This part of the work searches over strain along [111] under uniaxial stress for CoSi2 (fluorite) until its mean nearest-neighbour distance matches 2.3185 Å to within 0.0006 Å, using PBE calculations in SIESTA 5.4.2. For now, the set of settings we can run is limited to -1, 0, +1 and +2 %.

First up is the run at 0 %, which gives 2.3299 Å. Our current value is too high, and stretching a crystal usually moves its atoms apart. That tells us which side to search, so the next setting was −1 %, giving 2.3189 Å. This meets the target of 2.3185 Å within the tolerance, and the search is finished.